My aim was to find a crystal among 12 crystals of two elements with a transverse speed of sound of 2.6 km/s, allowing a deviation of 0.1 km/s. Each candidate was calculated separately with AM05 in Quantum ESPRESSO 7.5. Since the mean atomic mass was already available for all candidates, I collected it in this table.

```
candidate    structure  mean atomic mass (u)
ScSb         rock salt                 83.36
AlP        zinc blende                 28.98
HfO2          fluorite                 70.16
CdO          rock salt                 64.20
WO3             P4/nmm                 57.96
LiPt         CsCl type                101.01
InP        zinc blende                 72.90
InN          rock salt                 64.41
GaP        zinc blende                 50.35
SrO        zinc blende                 51.81
BP         zinc blende                 20.89
ZrN          rock salt                 52.62
```

My choice was guided by a trend in earlier results for crystals of two elements: those with a higher mean atomic mass mostly have a lower transverse speed of sound.

The first candidate I calculated was BP, and its transverse speed of sound came out as 7.4 km/s. To bring the result down, I went to ScSb, which has a higher mean atomic mass (83.36 u). Its result was 2.6 km/s. This crystal is the one I was looking for, so the search ended there.